Crystals of three elements screened by minimum optical phonon frequency

Calculations with r2SCAN+D4 in the unnamed plane-wave code were made for one candidate after another, to find among 11 crystals of three elements one with a minimum optical phonon frequency of 78.83 cm⁻¹ within 9.00 cm⁻¹. Earlier calculations had already given the volume per atom of every candidate. These values were as follows.

```
candidate	volume per atom (Å³)
RbCdF3 (cubic perovskite)	17.107
Ga2BP3 (Imm2)	16.869
InB3As4 (P-43m)	16.976
BiSI (Pnma)	31.491
CdHgS2 (R3m)	25.412
LiH2N (I-4)	7.695
Al3BN4 (P-43m)	9.156
SrSiO3 (cubic perovskite)	9.725
Li4HN (I4_1/a)	9.458
In2AsP (P3m1)	26.820
GaInN2 (P-4m2)	13.243
```

In earlier results for crystals of three elements, those with a larger volume per atom had mostly shown a lower minimum optical phonon frequency. The candidates were selected on this basis.

The first candidate, GaInN2, gave a minimum optical phonon frequency of 151.21 cm⁻¹.

This was too high, so a crystal with a larger volume per atom came next: RbCdF3, with 17.107 Å³. It gave 70.39 cm⁻¹.

This crystal was the one sought, and no further candidates were examined.